### Screening crystals of space group R-3m for a target minimum direct gap

The question addressed is which of 11 crystals of space group R-3m reaches a minimum direct gap of 1.704 eV, within 0.200 eV. The minimum direct gap is obtained candidate by candidate from HSEsol calculations in the unnamed plane-wave code. All structures were first relaxed using PBEsol, and the present calculations were performed on these relaxed structures.

The candidates are listed below together with their mean atomic mass, which is known beforehand.

```
candidate  mean atomic mass (u)
LiAlO2                       16
Si4Ge                        37
K4CdP2                       47
Sc3GaN4                      33
InAlN2                       42
NaAlO2                       20
Y3AlN4                       44
Sc3InN4                      38
Mg3Zn2O5                     28
Ga4InN5                      46
Sc3AlN4                      27
```

Among crystals of space group R-3m, a higher mean atomic mass has in earlier results mostly gone with a smaller minimum direct gap, and the selection is guided accordingly.

The first calculation, for LiAlO2, gives 8.363 eV. The value is above the target. A higher mean atomic mass is therefore sought, and Ga4InN5 (46 u) is calculated next, giving 2.134 eV. This is too high, so a crystal with a higher mean atomic mass is taken next. The choice is K4CdP2, with a mean atomic mass of 47 u, and it gives 1.578 eV. This crystal therefore meets the target of 1.704 eV, and the search concludes after three runs.